## Screening crystals of four elements by formation energy

The question for this part of the work was which of 8 crystals of four elements reaches a formation energy of -0.799 eV/atom, within 0.040 eV/atom. We answered it with PBEsol calculations in VASP, one candidate after another. The volume per atom of each candidate is known from earlier calculations and is listed in the table below.

```
candidate	structure	volume per atom (Å³)
Cs2HgPbBr6	P4/mmm	37.3
Zr2Hf3Si4N	R3m	17.2
NaYPb2O6	P4/mmm	14.5
HfCrCN	Cm	10.2
ZrHfSO	P-6m2	14.3
VAgSeO	Pmm2	17.8
Cd4TeSeS2	Pm	27.8
Hf2TiVN4	P4mm	10.3
```

The selection was guided by the trend seen earlier for crystals of four elements, in which a larger volume per atom mostly comes with a higher formation energy.

1. We began with HfCrCN and obtained a formation energy of -0.857 eV/atom.
2. Since the value lay below the target, the next candidate was Hf2TiVN4, which has a larger volume per atom of 10.3 Å³, and its calculation returned -1.733 eV/atom.
3. The value for Hf2TiVN4 went the wrong way, contrary to the rule we had assumed, so other influences besides the volume per atom must play a part. We kept searching. As that fell short of the target, Cd4TeSeS2 followed, a crystal with a larger volume per atom (27.8 Å³), and it gave -0.514 eV/atom.
4. The result was too high. We therefore chose a candidate with a smaller volume per atom, VAgSeO with 17.8 Å³, and obtained -0.777 eV/atom.

The search therefore stopped with this crystal as the one being looked for.